On the choice of share of Al replaced by In for a specified density of states near the Fermi level in Al3Ni (R-3m)

This section determines, by calculation with PBE in GPAW, the share of Al replaced by In that gives Al3Ni (R-3m) a density of states near the Fermi level of 0.42 states/eV per atom to within 0.01 states/eV per atom. At settings other than 0, 33.3, 50, 83.3 and 100 %, no runs could be done.

At 0 %, the first calculation yields 0.35 states/eV per atom.

The value from the first run is too low, and that run used the extreme setting. Accordingly, the search continues on the one remaining side with 33.3 %, which gives 0.36 states/eV per atom.

The last step went in the right direction but not far enough. The next run is at 50 %, further along, and gives 0.40 states/eV per atom.

Since the result moved toward the target without reaching it, the next run is made further on, at 83.3 %. It yields 0.45 states/eV per atom.

The search ends without a setting that satisfies the tolerance. The results for 50 % and 83.3 %, which are neighbours in the available range, enclose the target of 0.42 states/eV per atom. The closer one belongs to 50 % and equals 0.40 states/eV per atom. The linear estimate for the target is 63 %.